We looked for the pressure that brings the net spin moment per atom of VMnSbAs (P3m1) to 0.89 μB, with a tolerance of 0.01 μB, using PBEsol in GPAW. The runs were limited to 0, 2, 4 and 6 GPa, so no other settings were available to us.

At 4 GPa, the result is 0.80 μB.

The value is below the target, but from a single run we do not know in which direction to move. A second run at 2 GPa gives 0.84 μB.

Following a straight line through the two latest points, the target should be at roughly -0.5 GPa. At 0 GPa, the closest setting available, we get 0.88 μB.

We stopped here, since this result is within the tolerance. In total the search took three runs.